### Tuning the volume per atom of Ti3NbSi8 (Pmm2) by strain along [100] under uniaxial stress

The aim was to find the strain along [100] under uniaxial stress at which Ti3NbSi8 (Pmm2) attained a volume per atom of 14.434 Å³ within 0.010 Å³. Calculations were performed with PET-OMat-S in UPET. Only the settings -2, -1, 0, +1 and +2 % were available for the calculations.

The starting point was 0 %, with a result of 14.554 Å³.
The value obtained so far was too high. Since stretching a crystal usually gives it more volume, the search moved to −1 %, which gave 14.493 Å³.
A linear estimate based on the last two runs gave about −2.0 %, and the next calculation was made at the nearest setting, −2 %. It gave 14.435 Å³.
The target of 14.434 Å³ was thus met within the tolerance, and no further runs were made.